The biaxial strain in the (001) plane at which ZrHf2TiO8 (C2/m) attains a given mean nearest-neighbour distance

To determine the biaxial strain in the (001) plane at which ZrHf2TiO8 (C2/m) attains a mean nearest-neighbour distance of 2.0187 Å, within 0.0005 Å, a series of PBEsol calculations was carried out in VASP. Calculations are available only at 0, +0.5, +1 and +1.5 %, so the search is confined to these settings.

The first calculation, at +1 %, gives 2.0153 Å.

Because stretching a crystal usually moves its atoms apart, a result that is too low points to the side of the range where +1.5 % lies, and the run at that setting gave 2.0189 Å.

This is close enough to the target of 2.0187 Å, and the search ended after two runs.